Progress report: pressure and the density of GeTe4C (C2)

I am looking for the pressure at which the density of GeTe4C (C2) comes to 4.9 g/cm³ (within 0.1 g/cm³), using PBE in VASP. For this question I am limited to the settings 0, 1, 2 and 3 GPa, and I cannot place runs between them.

I started at 1 GPa, which gives 5.1 g/cm³. The value so far was too high. Since pressure raises the density, I moved to 0 GPa, on the side this points to, and obtained 4.6 g/cm³. No setting meets the tolerance. The target of 4.9 g/cm³ lies between the results for 0 GPa and 1 GPa, which are neighbours among the available settings, but neither result is close enough. The closer of the two is 1 GPa, at 5.1 g/cm³. A straight line between the two results reaches the target at about 0.6 GPa.